I looked for a crystal among 12 films that contain zirconium with a density of states near the Fermi level of 0.82 states/eV per atom, within 0.03 states/eV per atom, calculating the density of states near the Fermi level for one candidate at a time with PBEsol in VASP.

From earlier calculations, I have the following values of mean nearest-neighbour distance for the candidates.

```
candidate,crystal structure,film,mean nearest-neighbour distance (Å)
Zr2Au(101),I4/mmm,12.6 Å,2.9304
Zr2HfN3(001),Immm,19.3 Å,2.2155
Zr2TiTaSi4(100),–,"7 Å, Ta at the surface",2.4951
Zr2VN3(010),Immm,6.7 Å,2.1237
GdZr2P3(001),–,"8 Å, Zr at the surface",2.6427
Zr2Ni(101),I4/mcm,10.0 Å,2.6077
ZrTiSi4(010),Amm2,5.4 Å,2.5085
ZrNbC2(11-20),R-3m,6.4 Å,2.1118
MgZr(11-20),R-3m,7.6 Å,2.9307
ZrTiN2(11-20),R-3m,4.7 Å,2.1015
ZrHf2TaSi4(100),–,"11 Å, Ta at the surface",2.6117
MgZr3(111),Cu3Au type,10.2 Å,2.9990
```

To choose among the candidates, I relied on earlier results for films that contain zirconium: in these, the density of states near the Fermi level is mostly higher where the mean nearest-neighbour distance is larger.

For the first candidate, Zr2HfN3(001), the calculation gives 0.39 states/eV per atom. The value is below the target. Moving to a larger mean nearest-neighbour distance, I calculated GdZr2P3(001), whose mean nearest-neighbour distance is 2.6427 Å, and found 0.42 states/eV per atom. Because this is too low, I picked MgZr3(111) next, with a larger mean nearest-neighbour distance (2.9990 Å). The calculation yields 1.26 states/eV per atom. Since the result exceeds the target, the next candidate has a smaller mean nearest-neighbour distance. I took Zr2Au(101) (2.9304 Å) and obtained 0.81 states/eV per atom. With this result, the crystal meets the target value 0.82 states/eV per atom, and no further candidates were needed.